**Progress on adjusting share of Hf replaced by V to bring the maximum gap near the Fermi level of HfO2 (P4_2/nmc) to a target value**

The question for HfO2 (P4_2/nmc) is at which share of Hf replaced by V its maximum gap near the Fermi level reaches 6.090 eV, within 0.200 eV. We answer it with B1WC calculations in VASP 6.6.1. We did not relax the structures with the same method. They had been relaxed with HSE06 before these calculations. We can run the calculation at 0, 6.25, 12.5 and 25 %, but not at settings between these values.

The first run, at 12.5 %, gives 2.238 eV.

This is too low. A single run says nothing about which way the value moves, so we tried 0 % as well and got 6.067 eV.

That result falls inside the tolerance, and the search ends after two runs.